Search among crystals that contain lithium for a chosen mean nearest-neighbour distance

Which of 10 crystals that contain lithium has a mean nearest-neighbour distance of 2.558 Å, within 0.030 Å? The mean nearest-neighbour distance is calculated for one candidate at a time with PBE+D3 in CP2K. The mean atomic mass of each candidate is already known and listed below.

```json
[
  {"candidate": "Cs2LiInBr6", "structure": "Fm-3m", "mean atomic mass (u)": 87},
  {"candidate": "BaLiBi", "structure": "P-62m", "mean atomic mass (u)": 118},
  {"candidate": "LiAg2", "structure": "P2/m", "mean atomic mass (u)": 74},
  {"candidate": "LiGaSeS", "structure": "P2/m", "mean atomic mass (u)": 47},
  {"candidate": "LiAu", "structure": "CsCl type", "mean atomic mass (u)": 102},
  {"candidate": "LiGaSeS", "structure": "Cm", "mean atomic mass (u)": 47},
  {"candidate": "LiCl", "structure": "CsCl type", "mean atomic mass (u)": 21},
  {"candidate": "LiGaS2", "structure": "R3m", "mean atomic mass (u)": 35},
  {"candidate": "Li2Ag2Sn2SbAs3", "structure": "Fmm2", "mean atomic mass (u)": 81},
  {"candidate": "SrLiAlIn2P4", "structure": "P-42m", "mean atomic mass (u)": 53}
]
```

Earlier data on crystals that contain lithium link the mean atomic mass to the mean nearest-neighbour distance. A higher mean atomic mass there mostly means a larger mean nearest-neighbour distance. This directs the search. The search starts with LiAu. The result is 2.633 Å. The result is above the target. The next candidate should have a lower mean atomic mass. Cs2LiInBr6, at 87 u, gives 2.971 Å. The result for Cs2LiInBr6 moved away from the target, against the rule of thumb. The mean atomic mass is not all that counts. Since the value is above the target, the search moves to a lower mean atomic mass. LiGaSeS (P2/m), at 47 u, yields 2.560 Å. LiGaSeS (P2/m) meets the target with 2.560 Å.